## Control of the Fermi velocity of ZrTiN2 (R-3m) by the pressure

The task is to find the pressure at which ZrTiN2 (R-3m) has a Fermi velocity of 6.67 ×10⁵ m/s, within 0.03 ×10⁵ m/s, using PBEsol in Elk 10.4.9. The geometries used here had been relaxed with PBE. Calculations are available only at the following settings: 0, 5, 10 and 20 GPa.

At 5 GPa, the first run yields 6.76 ×10⁵ m/s. The result lies above the target, and one run cannot show which way to move. The run at 10 GPa gives 6.91 ×10⁵ m/s. Drawing a straight line through the last two results puts the target near 2.0 GPa. At 0 GPa, the nearest setting, the value is 6.60 ×10⁵ m/s. Between the adjacent settings 0 GPa and 5 GPa the result passes through 6.67 ×10⁵ m/s, but neither setting gives a value within the tolerance. The best available choice is 0 GPa, at 6.60 ×10⁵ m/s. The target would be reached at about 2.2 GPa on a straight line between the two results.